Matching a wanted mean nearest-neighbour distance within crystals that contain nickel

We want a crystal with a mean nearest-neighbour distance of 2.29 Å, give or take 0.03 Å, from a set of 14 crystals that contain nickel. Each candidate gets its own PBEsol calculation in VASP. Already known for all candidates is the mean atomic mass, listed below.

```
candidate     structure  mean atomic mass (u)
LaNi               Cmcm                  98.8
La2HfNiO6        P4/mmm                  61.1
FeCoNi6          P4/mmm                  58.4
NiSnO3              R3c                  45.1
Ni2Ir5Si2Ge2       P3m1                 116.4
Ni7PdSi8             Cm                  46.4
Al8Ni6CuAg         Cmmm                  46.2
YFeNi3Pt          P-6m2                  86.0
NbInNi2          P4/mmm                  81.3
CoNiF4           P2_1/c                  32.3
NiPtRh2            P3m1                 114.9
Ni2SiGe            Pmm2                  54.5
NiPtSiGe         Pmc2_1                  88.6
FeNiBi2            Cmmm                 133.1
```

We can use a trend seen before in crystals that contain nickel: a higher mean atomic mass mostly comes with a larger mean nearest-neighbour distance. It points to the next candidate. The first candidate is YFeNi3Pt. Its mean nearest-neighbour distance comes out at 2.50 Å. That is above the target. A crystal with a lower mean atomic mass should help, so FeCoNi6 (58.4 u) is next, giving 2.45 Å. Since the result is too high, we turn to CoNiF4, which has a lower mean atomic mass (32.3 u). It gives 1.99 Å. By a linear estimate, the target needs a mean atomic mass of about 49.3 u. Among the remaining crystals, Ni7PdSi8 is closest at 46.4 u. Its result is 2.28 Å. This is the crystal we were looking for, so the search stops here.